Calculations with PET-OMat-S in UPET 0.3.1 are used to determine the strain along [001] under uniaxial stress at which the mean nearest-neighbour distance of In (I4/mmm) equals 3.2588 Å, within 0.0020 Å. Calculations can be carried out at the following settings only: 0, +1, +2 and +3 %.

A starting value of 3.2772 Å is obtained at +2 %.

The value exceeds the target, but one run does not show which way to go. A further run at +3 % is made, and 3.2602 Å is obtained.

The target of 3.2588 Å is thus met within the tolerance, and the search is complete after two runs.